**A survey of crystals with the cubic perovskite structure that contain oxygen for a chosen Young's modulus**

Our goal is a Young's modulus of 260 GPa, within 5 GPa, and the candidates are 10 crystals with the cubic perovskite structure that contain oxygen. Each is calculated separately with PBE using VASP 6.6.1.

Each candidate's formation energy is available from earlier calculations, and the table that follows sets these values side by side.

| candidate | formation energy (eV/atom) |
|---|---|
| CaSnO3 | -2.10 |
| SrPbO3 | -1.60 |
| LaAlO3 | -3.31 |
| NaNbO3 | -2.53 |
| AlBiO3 | -2.02 |
| SrSnO3 | -2.18 |
| AlRuO3 | -1.09 |
| BaIrO3 | -1.46 |
| AlInO3 | -1.84 |
| YFeO3 | -2.20 |

Since earlier results for crystals with the cubic perovskite structure that contain oxygen show that a higher formation energy mostly goes with a lower Young's modulus, the formation energy of each candidate serves as a guide in choosing which one to try. Our first calculation is for LaAlO3, and it returns a Young's modulus of 317 GPa. That result is too high, so a crystal with a higher formation energy comes next: NaNbO3, whose formation energy is -2.53 eV/atom. It gives 262 GPa. This crystal is therefore the one the search was looking for.